### Search over pressure for a target volume per atom in Ti2Ag (I4/mmm)

Calculations with PET-OMat-S in UPET determine at which pressure the volume per atom of Ti2Ag (I4/mmm) comes to 17.11 Å³ within 0.03 Å³. The available settings are limited to 0, 1.5, 3 and 4.5 GPa.

Our starting point is 0 GPa, with a result of 17.31 Å³.

The current value is too high. Since pressure lowers the volume per atom, the next run uses 1.5 GPa and gives 17.09 Å³.

This lies within the tolerance of the target, and the search ends here.

We interpolate between the calculated points and find that exactly 17.11 Å³ lies near 1.36 GPa.